Share of B replaced by C required for a target lattice parameter b in CrWB8 (C2/m)

This search determines the share of B replaced by C that gives CrWB8 (C2/m) a lattice parameter b of 2.9144 Å within 0.0020 Å. Each run is a PET-OMat-S calculation in UPET 0.3.1. Results can be obtained for 0, 4.17, 6.25 and 12.5 %, and for no setting in between or beyond.

The search begins at 6.25 %, which gives 2.9112 Å. Too low so far. To find out which way to go, a second run is made at 0 %, with the result 2.9231 Å.

A linear estimate based on the last two runs gives roughly 4.6 %. The next run uses 4.17 %, nearest to that, and yields 2.9153 Å. The run at 4.17 % gives 2.9153 Å, which meets the target of 2.9144 Å after three runs.

The following table gives every run described above, in chronological order.

| share replaced (%) | b (Å) |
|---|---|
| 6.25 | 2.9112 |
| 0 | 2.9231 |
| 4.17 | 2.9153 |